This section searches 10 crystals of space group F-43m for a maximum zone-centre phonon frequency without LO shift of 203.3 cm⁻¹, with a tolerance of 30.0 cm⁻¹. The maximum zone-centre phonon frequency without LO shift is calculated for each candidate in turn, with MACE-MPA-0 in MACE 0.3.16.

Earlier calculations give the mean nearest-neighbour distance of each candidate, as listed below.

| candidate | mean nearest-neighbour distance (Å) |
|---|---|
| GaCoNiCu | 2.4827 |
| FeNi4CuS8 | 2.2065 |
| BaSrTiSnO6 | 2.1680 |
| In2AuSb | 3.1955 |
| CuSO4 | 1.5528 |
| Ni2AgSn | 2.6943 |
| Mg4SiSnO8 | 1.8909 |
| CuAgAuSn | 2.8611 |
| InNi2Au | 2.6972 |
| MgSc4ZnO8 | 2.0700 |

Earlier results for crystals of space group F-43m show that those with a larger mean nearest-neighbour distance mostly have a lower maximum zone-centre phonon frequency without LO shift. This guides the choice of the next candidate.

Starting with In2AuSb, the maximum zone-centre phonon frequency without LO shift comes out at 90.3 cm⁻¹.

To bring the value up, a crystal with a smaller mean nearest-neighbour distance is chosen: CuAgAuSn, at 2.8611 Å. It gives 128.8 cm⁻¹.

A linear estimate places the target at a mean nearest-neighbour distance of about 2.2140 Å. The nearest candidate still available is FeNi4CuS8, with 2.2065 Å, and its result is 374.8 cm⁻¹.

A straight line through the last two results puts the target at a mean nearest-neighbour distance of about 2.6629 Å. Among the crystals left, Ni2AgSn comes nearest, at 2.6943 Å, and gives 178.5 cm⁻¹.

This is the crystal the search was looking for, found after four runs.